Which of the crystals of four elements has the wanted net spin moment per atom

The question was which of 13 crystals of four elements had a net spin moment per atom of 1.42 μB, within 0.06 μB. We calculated the net spin moment per atom one candidate at a time, with LDA in SIESTA 5.4.2. The crystal structures had been relaxed with PBE before these calculations. Earlier calculations gave the density of states near the Fermi level of each candidate. The table lists them.

| candidate | structure | DOS within 0.2 eV of the Fermi level (states/eV per atom) |
|---|---|---|
| MnAl4CoNi4 | P4mm | 0.51 |
| HfTiCrN3 | P3m1 | 0.42 |
| CdCuSn2O4 | Imm2 | 0.36 |
| Sr2TiRuO6 | P4/mmm | 0.39 |
| Fe2Ni3Pd2Ru | Pmm2 | 1.23 |
| BaSrRu2O6 | P4/mmm | 0.67 |
| Mn2In2N3Cl3 | P-6m2 | 0.18 |
| Co2Cu4PdPt | P4mm | 0.78 |
| Sr2RuSnO6 | C2/m | 0.49 |
| NbCrS2O2 | Cmmm | 0.42 |
| MnFeCo3Ni3 | P4mm | 1.26 |
| V2GaAg4Si | R-3m | 0.99 |
| MnFe2CoNi2 | P2/m | 0.86 |

We relied on a trend seen in crystals of four elements. Where the density of states near the Fermi level was higher, the net spin moment per atom was mostly larger too. The next candidate was picked on that basis. A first calculation on Mn2In2N3Cl3 gave a net spin moment per atom of 0.67 μB. Too low. The next candidate needed a higher density of states near the Fermi level. BaSrRu2O6 had 0.67 states/eV per atom and gave 0.31 μB. The value for BaSrRu2O6 went the wrong way. Density of states near the Fermi level did not explain everything. We kept searching. With the result below the target, the search moves to a higher density of states near the Fermi level and takes MnFeCo3Ni3 (1.26 states/eV per atom), which gives 1.43 μB. This crystal met the target of 1.42 μB. The search ended.